**Finding the strain along [001] under uniaxial stress at which AlGa4SbAs4 (Imm2) reaches a target volume per atom**

Using tblite at the GFN1-xTB level, I search for the strain along [001] under uniaxial stress that brings the volume per atom of AlGa4SbAs4 (Imm2) to 24.353 Å³, with a tolerance of 0.010 Å³. The settings available to me were -3.6, -2.4, -1.2 and 0 %, and I have no results in between.

At 0 %, the first calculation yields 24.511 Å³. At this point my result was too high. It is known that stretching a crystal usually gives it more volume, so the next setting I chose was -1.2 %, and it yielded 24.432 Å³. From a linear estimate based on the last two runs, I expect the target near -2.4 %. I run the closest available setting, -2.4 %, and obtain 24.354 Å³. The result agrees with 24.353 Å³ within the tolerance, which concluded the search. In total I made three runs.